## Selecting from films with (001) faces that contain silver by work function

We look among 14 films with (001) faces that contain silver for one with a work function of 3.92 eV, within 0.07 eV. The candidates are calculated one after the other with PBEsol, using VASP 6.6.1. Earlier calculations give the mean nearest-neighbour distance for every candidate, as set out in the following table.

```
candidate       crystal structure                     film  mean nearest-neighbour distance (Å)
Hf2Ag(001)                 I4/mmm                    5.9 Å                                2.916
Mg3Zn2Ag(001)                   –  14 Å, Ag at the surface                                2.719
NiCu4Ag2(001)                   –   8 Å, Ag at the surface                                2.491
NaLiAgSn2(001)                  –  10 Å, Na at the surface                                2.794
MgAg2(001)                      –  10 Å, Ag at the surface                                2.823
Ni2CuAg(001)                    –   8 Å, Ag at the surface                                2.427
Co2Cu2Ag(001)                C2/m                    4.3 Å                                2.429
AgP2(001)                  P2_1/c                    3.6 Å                                2.234
VNiAg(001)                      –   8 Å, Ag at the surface                                2.457
AgO(001)                   I4_1/a                    9.2 Å                                2.089
Rb2AgCl3(001)                   –   8 Å, Rb at the surface                                2.779
Mg2Ag(001)                 I4/mmm                   20.2 Å                                2.817
Ta3Ag(001)                      –  13 Å, Ag at the surface                                2.814
MgZnAg(001)                     –  10 Å, Zn at the surface                                2.709
```

The choice is guided by earlier results for films with (001) faces that contain silver, in which those with a larger mean nearest-neighbour distance mostly have a smaller work function.

Starting with Mg3Zn2Ag(001), we obtain a work function of 4.24 eV.

The result is above the target. We therefore move to a larger mean nearest-neighbour distance and take Ta3Ag(001) (2.814 Å), which gives 4.45 eV.

With Ta3Ag(001) the value moved in the wrong direction, which shows that mean nearest-neighbour distance does not decide everything. The search continues. Since the value exceeds the target, the next candidate should have a larger mean nearest-neighbour distance. This is Hf2Ag(001), at 2.916 Å, which yields 3.92 eV.

This is the crystal that was sought, so the search stops after three runs.